## A screen of germanium-doped crystals for a chosen substitution energy

We screened 13 germanium-doped crystals for a substitution energy of 6.329 eV, within 0.200 eV, by calculating one candidate at a time with r2SCAN in the unnamed code. For each candidate, the distance to the site's neighbours had been obtained in earlier calculations. These values are shown below.

| candidate | crystal structure | defect | mean distance to neighbours (Å) |
|---|---|---|---|
| MgAlInSe4 | I-4 | Ge-doped, cell of 56 atoms | 2.5343 |
| Y2Ga8Cu | P4/mmm | Ge-doped, cell of 33 atoms | 3.0389 |
| CdCu2SnSe4 | I-42m | Ge-doped, cell of 32 atoms | 2.4258 |
| Ti10Ga6C | P-31m | Ge-doped, cell of 51 atoms | 2.8333 |
| Hf2Ni2Si3 | Cmcm | Ge-doped, cell of 28 atoms | 2.3673 |
| Ga2In5As5P2 | R3m | Ge-doped, cell of 42 atoms | 2.5411 |
| HfTi3Si8 | C222 | Ge-doped, cell of 36 atoms | 2.7173 |
| CdSiP2 | I-42d | Ge-doped, cell of 40 atoms | 2.5875 |
| LaNbO4 | I4_1/a | Ge-doped, cell of 48 atoms | 1.7782 |
| AlN | zinc blende | Ge-doped, cell of 54 atoms | 1.8819 |
| ZnS | P6_3mc | Ge-doped, cell of 48 atoms | 2.4449 |
| CdSnO3 | Pnma | Ge-doped, cell of 40 atoms | 1.9426 |
| GaInN2 | Cm | Ge-doped, cell of 36 atoms | 1.9179 |

Among germanium-doped crystals, a larger distance to the site's neighbours had mostly gone with a lower substitution energy in earlier results, and this was used to select the next candidate.

First, 2.857 eV was obtained for Ge-doped MgAlInSe4. The value lay below the target, and the search moved to a smaller distance to the site's neighbours. The candidate Ge-doped AlN, with a distance to the site's neighbours of 1.8819 Å, gave 4.630 eV. Since the value fell short of the target, the next candidate was chosen with a smaller distance to the site's neighbours. The calculation for Ge-doped LaNbO4 (1.7782 Å) yielded 6.443 eV. This crystal was accordingly the one sought, and no further candidates were examined after three runs.